Among 10 crystals of the Cu3Au type, one with an elastic constant C44 of 267.11 GPa, within 10.00 GPa, is sought. Calculations use r2SCAN+rVV10 in the unnamed plane-wave code, one candidate per run.

Known mean nearest-neighbour distances of the candidates, from earlier calculations, are as follows.

```json
[
  {"candidate": "FeCo3", "mean nearest-neighbour distance (Å)": 2.4922},
  {"candidate": "Co3W", "mean nearest-neighbour distance (Å)": 2.5136},
  {"candidate": "Mg3Sc", "mean nearest-neighbour distance (Å)": 3.1808},
  {"candidate": "Mg3Al", "mean nearest-neighbour distance (Å)": 3.0767},
  {"candidate": "TaIr3", "mean nearest-neighbour distance (Å)": 2.7488},
  {"candidate": "FeIr3", "mean nearest-neighbour distance (Å)": 2.6861},
  {"candidate": "Mg3Cd", "mean nearest-neighbour distance (Å)": 3.1135},
  {"candidate": "NbIr3", "mean nearest-neighbour distance (Å)": 2.7498},
  {"candidate": "LuMg3", "mean nearest-neighbour distance (Å)": 3.2392},
  {"candidate": "HfIr3", "mean nearest-neighbour distance (Å)": 2.7787}
]
```

For crystals of the Cu3Au type, earlier results show that those with a larger mean nearest-neighbour distance mostly have a lower elastic constant C44. The next candidate is chosen on this basis.

HfIr3 is calculated first. Its elastic constant C44 is 232.30 GPa. The result is below the target, so the next candidate has a smaller mean nearest-neighbour distance: TaIr3, at 2.7488 Å. It gives 284.04 GPa. The result is above the target, so the next candidate has a larger mean nearest-neighbour distance: NbIr3, at 2.7498 Å. It gives 273.86 GPa. This crystal meets the target of 267.11 GPa within tolerance. The search ends after three runs.